Dependence of the lattice parameter c of Al2Ga (I4/mmm) on the pressure

At what pressure does the lattice parameter c of Al2Ga (I4/mmm) come to 11.507 Å, within 0.020 Å? To find out, calculations were run with MS2 in GPAW 26.7.0. Calculations are available only at the settings 0, 2.5, 5 and 7.5 GPa.

Starting at 0 GPa, the calculation produces 11.885 Å. It is established that pressure usually shortens the lattice parameters. Since the value so far is too high, the search moved to 2.5 GPa, where the calculation gave 11.764 Å. The last two results, joined by a straight line, point to about 7.8 GPa. Since the nearest available setting is 7.5 GPa, the next run is made there. It gives 11.510 Å. That result is within the tolerance, and the search is complete after three runs.

The table below lists all runs described above, in the order in which they were carried out.

| pressure (GPa) | c (Å) |
|---|---|
| 0 | 11.885 |
| 2.5 | 11.764 |
| 7.5 | 11.510 |